Calculations with EDIP in LAMMPS are used to find the strain along [001] under uniaxial stress that brings the volume per atom of Si (diamond) to 20.316 Å³, within 0.030 Å³. Calculations are available only at the following settings: -3, -1.5, 0, +1.5 and +3 %.

The search begins at 0 %, with a result of 20.018 Å³.

Because stretching a crystal usually gives it more volume and the value so far is too low, +3 % is the setting to try next. It gives 20.296 Å³. This is within the tolerance, which ends the search after two runs.